Identifying one of the films that contain silicon with a specified ionisation energy

Among 11 films that contain silicon, a crystal with an ionisation energy of 6.3 eV is sought, within a tolerance of 0.1 eV. Each candidate is calculated in turn, with PBEsol in VASP. The candidates and their mean nearest-neighbour distance, as obtained in earlier calculations, are as follows.

| candidate | crystal structure | film | mean nearest-neighbour distance (Å) |
|---|---|---|---|
| ZnSiO3(100) | C2/m | 17.6 Å | 1.8004 |
| SiGeN2O(010) | Cc | 5.6 Å | 1.6757 |
| Mg2Si(111) | – | 15 Å, Mg at the surface | 2.7097 |
| CoMoSi(110) | half-Heusler | 7.8 Å | 2.3000 |
| SiC3(11-20) | R3m | 5.6 Å | 1.5194 |
| Cu2SiSeS2(010) | Imm2 | 16.5 Å | 2.1858 |
| Si2CN4(100) | Aea2 | 8.3 Å | 1.4781 |
| Li4SiGeO6(010) | Cm | 9.5 Å | 1.7447 |
| Li2SiO3(110) | Cmc2_1 | 4.7 Å | 1.6920 |
| SnSiO4(100) | I-4 | 10.5 Å | 1.6962 |
| SiCO4(110) | C222_1 | 4.4 Å | 1.4344 |

Among films that contain silicon, a larger mean nearest-neighbour distance has in earlier results mostly gone with a lower ionisation energy, and the selection is made accordingly.

The first calculation, for SiCO4(110), yielded 8.6 eV. As the value is too high, the search moved to a larger mean nearest-neighbour distance, choosing Cu2SiSeS2(010) (2.1858 Å). The calculation gave 4.6 eV. A linear estimate from the last two results placed the target at a mean nearest-neighbour distance of about 1.8665 Å. The nearest candidate left was ZnSiO3(100) (1.8004 Å), which gave 6.3 eV. The result matches the target of 6.3 eV, so this is the crystal that was looked for. The search took three runs.